**Density of Rb4Ni3Pd3S8 (C2) as a function of biaxial strain in the (001) plane**

Goal: find the biaxial strain in the (001) plane at which the density of Rb4Ni3Pd3S8 (C2) equals 4.007 g/cm³ to within 0.008 g/cm³. Method: SevenNet-0 calculations in SevenNet. Only the following settings can be used in a run: -1, 0, +1 and +2 %.

The first setting tried is +2 %, which gives 3.961 g/cm³.

The next run uses +1 % and gives 4.012 g/cm³. This choice follows from two facts: the value so far is too low, and stretching a crystal usually lowers its density.

This lies within the tolerance around the target, and the search is complete after two runs.

An interpolation between the runs places exactly 4.007 g/cm³ at about +1.10 %.